# Search for a target band gap among crystals of space group R3

Which of 12 crystals of space group R3 comes to a band gap of 2.3 eV, within 0.1 eV, was determined through successive PBE calculations in Quantum ESPRESSO 7.5, one candidate per run. Values of the mean nearest-neighbour distance from earlier calculations are available for all candidates and are given in the table.

| candidate | mean nearest-neighbour distance (Å) |
|---|---|
| Si3Ge | 2.3764 |
| ScGa2BiO6 | 2.0196 |
| Zr3Si3N8 | 1.8139 |
| HfZn2SiO6 | 1.8910 |
| Sc2MnFeO6 | 1.9886 |
| Ba3Mg2ZnB3O9F3 | 1.7643 |
| Al3GaS6 | 2.3956 |
| LiTi2SbO6 | 1.9195 |
| Li2TiMoO6 | 1.8686 |
| Ba3Mg2CdB3O9F3 | 1.7705 |
| Zr6PC2N | 2.3226 |
| Ag6BiSbSe6 | 2.6180 |

The choice was guided by earlier results for crystals of space group R3, in which a larger mean nearest-neighbour distance usually accompanied a smaller band gap.

The initial candidate, Zr6PC2N, has a calculated band gap of 0.0 eV. The result lies below the target, and the search moves to a smaller mean nearest-neighbour distance. For Li2TiMoO6 (1.8686 Å) the calculation yields 2.7 eV. A linear estimate from the two latest results places the target near a mean nearest-neighbour distance of 1.9359 Å. The nearest remaining crystal is LiTi2SbO6 (1.9195 Å), which yields 2.3 eV. Its result meets the target of 2.3 eV within the tolerance, which identifies it as the crystal sought.